A target density among crystals that contain hydrogen

We calculate the density of 16 crystals that contain hydrogen one by one with LDA in Quantum ESPRESSO 7.5 until one reaches 1.162 g/cm³ within 0.200 g/cm³.

Each candidate comes with a known mean atomic mass, collected in the table below.

| candidate | mean atomic mass (u) |
|---|---|
| VH2 (fluorite) | 18 |
| Li2HI (P4/mmm) | 35 |
| SrAl2H2 (P-3m1) | 29 |
| Mg2RuH6 (Fm-3m) | 17 |
| Ag2H (CdI2 type) | 72 |
| Li4H3I (Pm-3m) | 20 |
| BaHF (half-Heusler) | 52 |
| Cd2HgH6 (Immm) | 48 |
| CaH2 (fluorite) | 14 |
| CaGaSiH (P3m1) | 35 |
| H4NF (P6_3mc) | 6 |
| BaHI (P4/nmm) | 88 |
| Ca2RuH6 (Fm-3m) | 21 |
| Sr3Ga3SiGe2H3 (R3) | 54 |
| LaH2 (fluorite) | 47 |
| LiHO (P4/nmm) | 8 |

The choice follows a trend from earlier results for crystals that contain hydrogen: where the mean atomic mass is higher, the density is mostly higher as well. Our first calculation, for Li2HI, gives a density of 3.083 g/cm³. We continue with Mg2RuH6, whose mean atomic mass is lower at 17 u, because the last result is too high. This yields 3.739 g/cm³. For Mg2RuH6, the result departs from the target despite the rule of thumb. The mean atomic mass alone does not determine the outcome. To bring the result down, we take a crystal with a lower mean atomic mass, namely H4NF at 6 u. Its result is 1.072 g/cm³. This crystal is the one the search looks for, so it ends here.